The aim here is to find the biaxial strain in the (0001) plane at which Zn3TeS2 (P3m1) attains a band gap of 0.199 eV, to within 0.009 eV. The band gap is computed with PBEsol in GPAW 26.7.0. All calculations start from crystal structures that were first relaxed with LDA. It should be kept in mind that the calculations were restricted to -2, -1, 0, +1 and +2 %.

We begin at 0 %, where the calculation yields 0.313 eV. The value is too high, but with only one point the direction is unclear. A run at −2 % gives 0.203 eV. This meets the target of 0.199 eV within the tolerance, which concludes the search after two runs.